Among 15 crystals of space group I4/mmm that contain fluorine, one with a formation energy of -1.2365 eV/atom (within 0.0700 eV/atom) is sought. Candidates are calculated one after the other with PBEsol in VASP 6.6.1. Earlier calculations provide volume per atom for all candidates, as summarised below.

```
candidate      volume per atom (Å³)
Cs2InAgCl4F2                  25.11
Na2Li3F5                      10.03
Cd3Br4F2                      29.75
Ba3In2O5F2                    16.47
Ba2Ni2S2OF2                   16.33
Na3Cl2F                       19.20
Ba2Fe2S2OF2                   17.36
Ag3ClF2                       16.50
Ba3Y2O5F2                     17.71
Cs2AuF4                       21.62
Sr2Fe2S2OF2                   15.28
Li4AgF5                       10.48
Na2MgF4                       12.56
Ca2Fe2S2OF2                   13.89
Rb4SrMgZn2F12                 15.28
```

Among crystals of space group I4/mmm that contain fluorine, volume per atom and formation energy mostly rise together according to earlier results. This trend was used to pick the next candidate. For Cs2InAgCl4F2, taken as the first candidate, -1.7297 eV/atom is obtained. As the result is below the target, Cd3Br4F2 was chosen next for its larger volume per atom (29.75 Å³). This gives -1.2301 eV/atom. The search therefore stops here, since this is the crystal that was sought.